## Selection among crystals of three elements by elastic constant C44

Problem: from 12 crystals of three elements, find a crystal with an elastic constant C44 of 52.55 GPa (tolerance 4.00 GPa). The elastic constant C44 is computed with SevenNet-0 in SevenNet 0.13.0 for one candidate at a time.

Values of volume per atom, known from earlier calculations, are as follows for each candidate.

```
candidate  structure  volume per atom (Å³)
Mn2FeCo9      P4/mmm                10.832
MnHI        P6_3/mmc                25.706
MgGeN2         I-42d                12.067
Ca3GeAs        Pm-3m                33.629
Ga2AsP           R3m                22.193
Sc3AlN4       P4/mmm                10.806
Ba3Sn2O7      I4/mmm                16.100
AlGaO3           R3m                 9.868
NiCu2Ag        F-43m                13.120
MgZnO2         P-4m2                12.380
FeNi3Si2       P-3m1                10.846
Sc3C2I         P-3m1                16.720
```

For crystals of three elements, earlier results suggest that a larger volume per atom usually comes with a lower elastic constant C44, so the choice follows that trend.

The calculation for Sc3AlN4, the first candidate, gives an elastic constant C44 of 124.61 GPa. The result is above the target. The next candidate should have a larger volume per atom, and Ga2AsP (volume per atom 22.193 Å³) gives 26.11 GPa. A linear estimate places the target near a volume per atom of 19.136 Å³. The next candidate is Sc3C2I (16.720 Å³), the closest of those remaining, with a result of 41.18 GPa. Linear estimate from the last two results: the target should lie at a volume per atom near 12.591 Å³. The closest remaining candidate is MgZnO2, with 12.380 Å³. Its result is 69.14 GPa. The last two points, taken on a straight line, give about 14.955 Å³ as the volume per atom for the target. The nearest remaining crystal is Ba3Sn2O7, at 16.100 Å³, and it yields 47.16 GPa. Joining the last two results by a straight line gives a volume per atom of about 15.188 Å³ for the target. Among those left, NiCu2Ag is closest, at 13.120 Å³, and it gives 50.82 GPa. The search ends here after six runs: this crystal meets the target.